# Matching a required elastic constant C44 within a set of crystals with the Heusler structure

Calculations with PBE in the unnamed code were run one candidate at a time to find which of 8 crystals with the Heusler structure gives an elastic constant C44 of 141.9 GPa within 3.0 GPa.

The formation energy of each candidate was already known from earlier calculations and is listed below.

| candidate | formation energy (eV/atom) |
|---|---|
| TiMnCo2 | -0.293 |
| Ni2AgSn | -0.038 |
| Al2FeCo | -0.463 |
| MnAg2Sn | 0.164 |
| Ni2AuSn | -0.102 |
| Ni2CuSn | -0.124 |
| FeCo2Si | -0.351 |
| Ni2CuSb | -0.077 |

Previous results for crystals with the Heusler structure had shown that a higher formation energy was mostly accompanied by a lower elastic constant C44, and the next pick was based on this.

1. A first calculation for Ni2AuSn returned 60.8 GPa.
2. With the result too low, the search moved to a lower formation energy: Al2FeCo (-0.463 eV/atom), which gave 141.7 GPa.

This crystal matched the requirement, and the search ended after two runs.